Question: for which biaxial strain in the (001) plane is the strain normal to the plane of Sr3Ti2O7 (I4/mmm) equal to 2.007 %, within 0.200 %? I settle it with calculations at the rigid-ion Morse level in LAMMPS 22 Jul 2025. For the calculations, I am limited to -2, -1, +1 and +2 %.

A first run at -1 % yields 0.928 %. So far the value is too low. From physics, a crystal that is stretched in a plane usually gets thinner across it. I therefore continue with -2 %, and the result is 1.924 %. With this I have met the target of 2.007 % after two runs.